This search looked among 13 crystals that contain scandium for one with a formation energy of −0.543 eV/atom, within 0.060 eV/atom. Candidates were calculated one after another using PBEsol in the unnamed plane-wave code.

The table below lists the mean nearest-neighbour distance of the candidates, taken from earlier calculations.

```
candidate    structure  mean nearest-neighbour distance (Å)
Sc2Ga2As3N      I4/mmm                               2.3411
ScHf3N4          Pm-3m                               2.2440
ScP           P6_3/mmc                               2.6293
Sc4AlGaN6         C2/m                               2.1349
ScGa2InSe6        Imm2                               2.5331
ThSc3As4         Pm-3m                               2.8095
Sc3Al2N5          Immm                               2.1045
BaSc2ZrO6       P4/mmm                               2.1310
ScZnCu            Cmcm                               2.5898
ScAgS2         P-42_1m                               2.5197
Sc2Al4FeGe2     I4/mmm                               2.5411
ScAl2Ga3As6       P3m1                               2.4676
Sc5GaN6           C2/m                               2.2002
```

Candidates were chosen using a trend seen in earlier results for crystals that contain scandium, where a larger mean nearest-neighbour distance mostly came with a higher formation energy.

1. First, ScGa2InSe6 was calculated, giving −0.680 eV/atom.
2. Since the value was too low, ScZnCu was calculated next, as its mean nearest-neighbour distance of 2.5898 Å was larger. The result was −0.320 eV/atom.
3. From the last two results, a straight line pointed to a mean nearest-neighbour distance of about 2.5547 Å. The remaining crystal closest to this was Sc2Al4FeGe2, with 2.5411 Å. Its result was −0.578 eV/atom.

This crystal met the target of −0.543 eV/atom and was therefore the one sought.